Goal: among 10 crystals that contain silicon, find one whose transverse speed of sound is 1.655 km/s within 0.040 km/s. Method: SevenNet-0 calculations in SevenNet, one candidate after another. The table below lists the mean nearest-neighbour distance for each candidate. These values come from earlier calculations.

```
candidate    structure  mean nearest-neighbour distance (Å)
Zr3Co3Si2Ge      P-62m                                2.537
Hf2SiN4             Cc                                1.878
Si5Ge3SnC3          Cm                                2.052
Si5Sn2C          P-42m                                2.157
SiO2            rutile                                1.775
Zr2HfSi3O12         P2                                1.725
Nb8Ni2SiSn        P422                                2.592
Co2NiRuSi8        C2/m                                2.316
Co3Pd3Si2Ge        P-6                                2.376
Zn4SiSnO8         C2/m                                1.924
```

Earlier results for crystals that contain silicon show that those with a larger mean nearest-neighbour distance mostly have a lower transverse speed of sound. This rule guides the choice of the next candidate.

We start with Si5Sn2C, which gives 2.485 km/s. The result is above the target. The next choice is a crystal with a larger mean nearest-neighbour distance: Co2NiRuSi8, at 2.316 Å. It gives 1.678 km/s. The result lies within the tolerance around the target, which makes this crystal the answer to the search.